Our goal here is a longitudinal speed of sound of 3.988 km/s for Na2O (antifluorite), within 0.060 km/s. We vary the share of O replaced by Se and calculate each setting with PET-OMAD-S in UPET. We can only run calculations at 0, 25, 75 and 100 %, so those are the settings we have to work with.

At 25 %, our first calculation gives 5.116 km/s. That is too high, and one run doesn't tell us which way to go, so we try 75 % next, which gives 4.106 km/s.

Good direction, too short a step. We go further, to 100 %, and get 3.963 km/s. Close enough: the result sits within the tolerance, so the search ends here. Reading between the runs, we'd reach exactly 3.988 km/s at about 95.6 %.